### Target mean nearest-neighbour distance for YScGaAu (P-43m): scan of biaxial strain in the (001) plane

Calculations with PBEsol in VASP determine the biaxial strain in the (001) plane that brings the mean nearest-neighbour distance of YScGaAu (P-43m) to 2.9460 Å within 0.0008 Å. The available settings are limited to -1.6, -0.8, 0, +0.8 and +1.6 %.

First run at −0.8 % gives 2.9480 Å.
As stretching a crystal usually moves its atoms apart, a value that is too high points to −1.6 %. That run gives 2.9457 Å.
That matches 2.9460 Å within tolerance, and the search stops here, after two runs.